## Adjusting the biaxial strain in the (0001) plane to reach a set volume per atom in Li2NbNi3O8 (P6_3mc)

At which biaxial strain in the (0001) plane does the volume per atom of Li2NbNi3O8 (P6_3mc) come to 9.961 Å³, within 0.030 Å³? This was determined from SevenNet-l3i5 calculations performed in SevenNet. Runs are available at -4.5, -3, -1.5 and 0 % and at no other settings.

The first calculation, at -1.5 %, gave 10.159 Å³. The next setting, -3 %, was selected on physical grounds: the value so far was too high, and stretching a crystal usually gives it more volume. This run gave 9.976 Å³. With this value inside the tolerance, the search was concluded.